Crystal selection by ionisation energy among films that contain lithium

This search determines which of 8 films that contain lithium reaches an ionisation energy of 6.182 eV within 0.100 eV. The ionisation energy is obtained with PBE+D3(BJ) in CP2K, for one candidate per run. Prior to these calculations, all structures were relaxed with PBEsol.

The band gap of each candidate, known from earlier calculations, is listed below.

```
candidate,crystal structure,film,band gap (eV)
LiAgF4(001),P2_1/c,4.0 Å,1.681
LiAgTe(110),half-Heusler,6.9 Å,0.837
Na3LiAgBr2Cl3(100),Imm2,7.9 Å,2.387
Li2SnN2(10-11),P-3m1,10.0 Å,0.780
Sr2Li2TeC(100),Pmn2_1,8.2 Å,0.302
LiGaS2(100),Pna2_1,13.1 Å,2.433
NaLiCl2(11-20),R-3m,5.6 Å,4.282
LiZnN(110),half-Heusler,8.6 Å,0.652
```

For films that contain lithium, earlier results indicate that band gap and ionisation energy mostly rise together: a larger band gap goes with a higher ionisation energy. This relation is used to select candidates.

The first candidate is Sr2Li2TeC(100). Its ionisation energy is 2.315 eV.

Below target. Selecting a larger band gap: LiGaS2(100), band gap 2.433 eV, result 6.093 eV.

This crystal meets the criterion, which concludes the search.